Which of these 8 crystals of space group P4/nmm reaches a net spin moment per atom of 0.39 μB within 0.04 μB? Running them in turn with LDA in FLEUR. Relaxation was done separately, with PBEsol. Each candidate already has a calculated density of states near the Fermi level. The values are below.

\begin{tabular}{lr}
\hline
candidate & DOS within 0.2 eV of the Fermi level (states/eV per atom) \\
\hline
LaMnPS & 0.666 \\
CaMnBi2 & 0.726 \\
RbMnBi & 0.816 \\
SmRuSi & 4.457 \\
RbMnSb & 0.784 \\
AlCo & 1.073 \\
MnAlPb & 0.684 \\
MnAlSn & 0.697 \\
\hline
\end{tabular}

For crystals of space group P4/nmm, a higher density of states near the Fermi level mostly goes with a larger net spin moment per atom. That is from earlier results. We use it to pick the next candidate. Began with SmRuSi, which gives 1.99 μB. The value is too high. With a lower density of states near the Fermi level of 0.816 states/eV per atom, RbMnBi is next and gives 1.42 μB. Over target, so lower density of states near the Fermi level next. Candidate LaMnPS, density of states near the Fermi level 0.666 states/eV per atom. Result: 0.38 μB. The crystal we looked for is found. The search ends.